My goal was a mean nearest-neighbour distance of 2.385 Å for Al2AsP (P-4m2), within 0.001 Å, by adjusting the strain along [001] under uniaxial stress. I did the calculations in VASP at the PBE+D3(BJ) level. Runs are possible only at -3, -1.5, 0, +1.5 and +3 %.

The first calculation was at 0 %. It came out at 2.392 Å. The value so far was too high. Since stretching a crystal usually moves its atoms apart, I knew which side to go to, and the next run at -3 % gave 2.385 Å. This is close enough to 2.385 Å, and the search ended with that run.